The question is at which pressure the maximum zone-centre phonon frequency without LO shift of RbI (rock salt) reaches 87.73 cm⁻¹, within 2.00 cm⁻¹. Calculations with PBEsol in VASP 6.6.1 answer it. Calculations can be performed at 0, 1, 2 and 4 GPa and at no other setting.

The search starts at 0 GPa. The result is 73.73 cm⁻¹.
The first run used a setting at one end of the range. Its result was too low. Only settings on one side now remain. The next run uses 1 GPa. It gives 87.59 cm⁻¹.
The condition is fulfilled. No further runs are needed.